Using SevenNet-l3i5+D3(BJ) in SevenNet 0.13.0, we search for the strain along [111] under uniaxial stress at which the volume per atom of BP (zinc blende) equals 11.32 Å³ to within 0.01 Å³. We should keep in mind that runs are possible only at -1, 0, +1 and +2 %.

Our first run is made at 0 % and returns 11.37 Å³.

So far the result is too high. Physics tells us that stretching a crystal usually gives it more volume, and following that hint we move to -1 %, where the value comes out at 11.32 Å³. That falls within the tolerance, so no further runs are needed, and the search is complete after two runs.